# A target band gap among crystals of space group Imm2 that contain phosphorus

Which of 12 crystals of space group Imm2 that contain phosphorus has a band gap of 0.7 eV, within 0.1 eV? Candidates are calculated one at a time with HSE06 in VASP. Before these calculations, all crystal structures had been relaxed with r2SCAN.

The mean atomic mass of each candidate is already known and is listed below.

```
candidate      mean atomic mass (u)
AlGaInP3                      50.74
Ga5Sb3P2                      77.58
Al5SbAs2P2                    46.85
Ga2SbAs2P                     73.67
Al2In6Sb2As5P                 87.00
In5Sb3P2                     100.13
Al2InAsP2                     50.94
In3Sb2P                      103.16
P3N5                          20.37
In5As3P2                      86.08
B3P2N                         18.06
Al2GaP3                       36.10
```

For crystals of space group Imm2 that contain phosphorus, past results show a higher mean atomic mass usually together with a smaller band gap. Candidates are picked accordingly.

First candidate: B3P2N, with a band gap of 1.5 eV. Above target, so the next pick is Al2GaP3, whose mean atomic mass, 36.10 u, is higher. Result: 2.3 eV. So the rule of thumb fails for Al2GaP3, whose result moved away from the target. Other factors besides mean atomic mass are at work, and the search continues. With the value too high, Ga5Sb3P2 comes next for its higher mean atomic mass of 77.58 u, and it gives 0.9 eV. A linear estimate from the last two results places the target near a mean atomic mass of 83.51 u. The closest remaining candidate is In5As3P2 (86.08 u), which gives 0.7 eV. That matches the target within tolerance, and the search ends with this crystal.